### Tuning the static permittivity of Al2O3 (R-3c) by biaxial strain in the (0001) plane

The static permittivity of Al2O3 (R-3c) should reach 9.74 within 0.07. The biaxial strain in the (0001) plane is varied to find the point. Method: PBE, program: Quantum ESPRESSO 7.5. Calculations can be done for -3.6, -2.4, -1.2 and 0 % and for no other settings.

At 0 %, the first calculation gives 11.02. An extreme setting was used for the first run. The value it gave was too high. The search can only move one way from there. -1.2 % came next. It gave 10.52. By a straight line through the last two results, the target lies near -3.1 %. -3.6 % is the closest setting available. It yields 9.71. This is within the tolerance. The search ends here.